To find the share of S replaced by Te at which the effective electron mass of PdPtSe2S2 (single layer) comes to 0.741 mₑ within 0.030 mₑ, we ran r2SCAN calculations in VASP. Runs were only possible at 25, 50, 75 and 100 %.

A first run was made at 25 % and gave 1.308 mₑ. After the first run at the end of the range gave too high a value, the only settings left were on one side of it. We ran 75 % next. The result was 0.847 mₑ. This moved toward the target without reaching it, so we continued to 100 %. The result was 0.735 mₑ. The value was within the tolerance, so we stopped after three runs.